This search covers 11 films that contain nitrogen and targets an electron affinity of 2.25 eV within 0.10 eV. The electron affinity is calculated for each candidate in turn, with PBEsol+D3 in SIESTA. The crystal structures were relaxed beforehand with PBEsol.

Earlier calculations give the band gap of each candidate, listed below.

```
candidate          crystal structure                    film  band gap (eV)
MgSiN2(100)                   Pna2_1                   5.3 Å          2.522
B10Sb2P3N5(11-20)                  –  7 Å, Sb at the surface          0.351
AlB2N3(100)                    I-4m2                   8.1 Å          1.476
B10As2P3N5(11-20)                  –  7 Å, As at the surface          0.206
GaN(110)                 zinc blende                  11.1 Å          1.633
GaAlN2(11-20)                   P3m1                   7.9 Å          2.203
Ca3AsN(001)                     Pnma                   6.6 Å          0.990
ZnGeN2(100)                   Pna2_1                  13.6 Å          1.175
Si2GeN4(010)                  P2_1/m                   4.4 Å          0.664
GaIn3N4(11-20)                   R3m                   8.6 Å          0.498
Si3N4(0001)                   P6_3/m                   4.4 Å          1.172
```

Among films that contain nitrogen, a larger band gap has mostly gone with a smaller electron affinity in earlier results. We use this to pick candidates.

We start with AlB2N3(100), which gives 3.94 eV.

The value is above the target. The next candidate should have a larger band gap. MgSiN2(100) has 2.522 eV, and it gives 2.25 eV.

That matches the target of 2.25 eV, so this is the crystal sought.